Selecting from crystals of three elements by band gap

The target is a band gap of 2.21 eV, within 0.10 eV, among 12 crystals of three elements. Each candidate is calculated separately with PBE in GPAW 26.7.0. Relaxation of the structures was done separately, with r2SCAN.

Known values of mean atomic mass for the candidates:

| candidate | mean atomic mass (u) |
|---|---|
| Sr2SO (P4/mmm) | 55.8 |
| Be4Se3S5 (P1) | 36.1 |
| K2TiCl6 (P2_1/c) | 37.6 |
| HfTi3O8 (Pmmm) | 37.5 |
| TaAgW3 (Cm) | 168.1 |
| TaNbN2 (Pmm2) | 75.5 |
| LuTaO4 (Cmmm) | 70.0 |
| Cd5Te3Se2 (Cm) | 110.3 |
| SiGeO4 (P1) | 27.5 |
| Zn3HgTe4 (P3m1) | 113.4 |
| Si2GeSn (P31m) | 61.9 |
| KSbO3 (R-3) | 41.8 |

Earlier results for crystals of three elements show that those with a higher mean atomic mass mostly have lower values of band gap. This guides the choice.

1. For Zn3HgTe4, the first candidate, the band gap is 0.42 eV.
2. The value is too low, so Si2GeSn is tried next for its lower mean atomic mass of 61.9 u. It gives 0.27 eV.
3. Against the rule of thumb, Si2GeSn moved the result away from the target. The mean atomic mass alone does not decide, and the search continues. To raise the result, we selected a crystal with a lower mean atomic mass: SiGeO4, at 27.5 u. Its calculation yields 4.56 eV.
4. A linear estimate from the last two results points to a mean atomic mass of about 46.3 u. The nearest remaining candidate is KSbO3, at 41.8 u, which gives 3.04 eV.
5. The last two results, joined by a straight line, suggest a mean atomic mass of about 49.6 u. Among the rest, Sr2SO (55.8 u) is nearest. It gives 2.24 eV.

The search therefore ends here with the crystal sought.